Reaching a set density in ZrHfO4 (P-4m2) by adjusting the pressure

Which pressure brings the density of ZrHfO4 (P-4m2) to 8.17 g/cm³, give or take 0.01 g/cm³? The answer comes from PBE calculations in Quantum ESPRESSO 7.5. Results are available for 0, 2, 4 and 6 GPa, and nowhere in between.

Starting at 0 GPa gives a value of 8.07 g/cm³. The value so far is too low. Since pressure raises the density, the next run uses 4 GPa, which gives 8.26 g/cm³. The last two runs, joined by a straight line, point to about 2.1 GPa. The nearest setting available is 2 GPa, and it gives 8.17 g/cm³. That result is close enough to 8.17 g/cm³, and the search stops after three runs.